# Finding a wanted band gap among crystals that contain aluminium

The search covers 15 crystals that contain aluminium, with the goal of a band gap of 1.013 eV to within 0.200 eV. Candidates are calculated one by one with mBJ as implemented in VASP. Before these calculations, the structures had been relaxed with PBEsol. The mean atomic mass of each candidate is already known and is listed in the table below.

```
candidate,mean atomic mass (u)
GaAl3N4 (P3m1),26
AlGa3In2N6 (P3m1),46
Al8Sb3AsP4 (R3m),49
BaZrAl2O6 (P4/mmm),38
Al2InAs3 (Cmc2_1),66
TaAlO4 (P2/c),45
AlP (wurtzite),29
AlIn3As4 (Cm),84
AlBAsN (R3m),32
Al2AsP (Pmc2_1),40
Al2SiSnO6 (R3),30
La3YAl4O12 (Im-3m),40
AlB5N6 (R3),14
Al3InSb2As2 (Pm),74
Al3As2P (Imm2),44
```

Earlier results for crystals that contain aluminium indicate that the mean atomic mass and the band gap mostly move in opposite directions. Candidates with a higher mean atomic mass are therefore expected to have a smaller band gap.

Starting with Al8Sb3AsP4, the search obtains a band gap of 1.216 eV.

Since the result is above the target, a crystal with a higher mean atomic mass is chosen next. This is Al2InAs3, whose mean atomic mass is 66 u, and its result is 2.039 eV.

Here the rule of thumb fails: Al2InAs3 moves the result away from the target. The mean atomic mass alone cannot predict the outcome, so the search proceeds. Because the last result is too high, the search moves to a crystal with a higher mean atomic mass, namely Al3InSb2As2 (74 u). The result is 1.296 eV.

A straight line through the last two results places the target at a mean atomic mass of about 77 u. Of the remaining candidates, AlIn3As4 comes nearest, with 84 u, and it gives 1.055 eV.

This crystal meets the target of 1.013 eV within the tolerance, and the search ends after four runs.